We want to find the share of In replaced by Al at which In2AsP (P-4m2) has a maximum zone-centre vibration frequency of 311.22 cm⁻¹, allowing 4.00 cm⁻¹ either way. Each run is a calculation with SevenNet-l3i5 in SevenNet. Runs are available at 0, 25, 50, 75 and 100 % and at no other settings.

A first calculation at 100 % yields 400.14 cm⁻¹. The value from the first run, made at the end of the range, is too high. The remaining settings all lie on one side, so 75 % comes next. It yields 396.53 cm⁻¹. The last step went the right way but not far enough, so we go further, to 25 %. This gives 393.28 cm⁻¹. We moved in the right direction, just not far enough. At 0 % we get 310.40 cm⁻¹. This lies within the tolerance, so we are done. If we interpolate between our runs, the setting that gives exactly 311.22 cm⁻¹ is about 0.2 %.